**Mean nearest-neighbour distance of ScCo3B2 (P6/mmm) as a function of shear strain between [11-20] and [0001]**

The task is to find the shear strain between [11-20] and [0001] at which the mean nearest-neighbour distance of ScCo3B2 (P6/mmm) reaches 2.1313 Å, within 0.0007 Å. LDA calculations in CP2K 2026.2 provide the answer. The setup permits calculations at 0, +0.75, +1.5 and +2.25 % and at no other settings.

A first calculation at 0 % returns 2.1358 Å. The search opens at the extreme end of the range, and the result there is too high. That leaves settings on one side only. We run +1.5 % next and obtain 2.1271 Å. The linear estimate from the last two runs puts the target near +0.78 %. We run the closest setting, +0.75 %, and get 2.1314 Å. That meets the target of 2.1313 Å within the tolerance, and the search stops.

The following table collects all runs from this study in the order they were carried out.

| strain (%) | mean nearest-neighbour distance (Å) |
|---|---|
| 0 | 2.1358 |
| 1.5 | 2.1271 |
| 0.75 | 2.1314 |